Among 15 crystals that contain antimony, which one has an elastic constant C33 of 138 GPa, to within 9 GPa? Candidates are calculated one after the other with PET-OMat-S in UPET. The table below lists the previously calculated volume per atom for each of the candidates.

| candidate | volume per atom (Å³) |
|---|---|
| Al2In2SbAs3 (R3m) | 28.0 |
| In3Sb2P (P3m1) | 33.1 |
| ZnAlSbSe (R3m) | 27.1 |
| Al3Ga2Sb3As2 (R3m) | 27.5 |
| GaIn2BSb4 (R3m) | 30.2 |
| Mn3Co2PtSb3 (P3m1) | 17.6 |
| Sr2VSbO6 (P4/mmm) | 13.1 |
| La6AlSb (P4/mmm) | 31.2 |
| Ga2B3SbN6 (P3m1) | 9.4 |
| Al2GaSbAs2 (I-4m2) | 25.8 |
| Ca3Au3Sb2P (P-6) | 23.3 |
| Ga5Sb4As (R3m) | 28.8 |
| Ga6InSb4As3 (R3m) | 28.3 |
| Mn2CoPdSb2 (R3m) | 18.2 |
| Pt2Re2SnSb (R3m) | 20.1 |

In earlier results for crystals that contain antimony, those with a larger volume per atom have mostly shown a lower elastic constant C33. The search makes use of this relation when selecting candidates.

ZnAlSbSe is taken as the first candidate. The calculated elastic constant C33 is 101 GPa. This is too low, so a crystal with a smaller volume per atom is chosen next: Ca3Au3Sb2P, with a volume per atom of 23.3 Å³. It gives 89 GPa. For Ca3Au3Sb2P, the value departs from the target rather than approaching it. This indicates that other factors besides the volume per atom play a role. The search goes on. Since the result falls short of the target, the next candidate should have a smaller volume per atom. Pt2Re2SnSb, at 20.1 Å³, is selected and yields 132 GPa. With this result the search is complete after three runs. The crystal matches 138 GPa within the tolerance.